At what pressure does the density of Mo2Si5C7 (R3m) reach 4.559 g/cm³, to within 0.008 g/cm³? This is answered with a series of PBEsol calculations in VASP. The permitted settings are fixed at 0, 2, 4 and 8 GPa, and no other values can be requested.

The first run, at 0 GPa, gives 4.504 g/cm³. At this point the result is too low. It is known that pressure raises the density, so the search moves to 4 GPa, obtaining 4.582 g/cm³. The last two runs, joined by a straight line, point to about 2.8 GPa. Running at the nearest available setting, 2 GPa, gives 4.543 g/cm³. Between 2 GPa and 4 GPa, which are neighbours among the available settings, the result passes through 4.559 g/cm³ without either run landing within the tolerance. The closest result is 4.543 g/cm³, from 2 GPa. Interpolating linearly gives an estimate of about 2.8 GPa.